## Lattice parameter b of Al6SbAs4P (C222) as a function of share of As replaced by Te

The aim is to find the share of As replaced by Te at which Al6SbAs4P (C222) has a lattice parameter b of 17.25 Å, within 0.01 Å. The lattice parameter b is calculated with MACE-MPA-0 in MACE. The available settings are limited to 0, 6.25, 12.5 and 25 %.

The search begins at 12.5 %, with a result of 17.30 Å.
The result is too high. With only one point the direction is unknown, so the next run is at 0 %, giving 17.20 Å.
The last two runs, joined by a straight line, point to about 6.2 %. At 6.25 %, the nearest available setting, the result is 17.24 Å.
This meets the target of 17.25 Å within the tolerance, and no further runs are needed.